Pressure and the mean nearest-neighbour distance of Cr2AsP (P-6m2)

The pressure is varied until the calculated mean nearest-neighbour distance of Cr2AsP (P-6m2) comes within 0.0020 Å of 2.4314 Å. All runs use PBE in VASP 6.6.1. Calculations can be carried out only at the following settings: 0, 1.5, 3, 4.5 and 6 GPa.

The search begins at 0 GPa, where the result is 2.4444 Å. At this stage the result was too high. It is known that pressure usually brings the atoms closer together. Accordingly, the search moved to 1.5 GPa, where the calculated value was 2.4318 Å. This satisfies the tolerance. In total the search comprised two runs.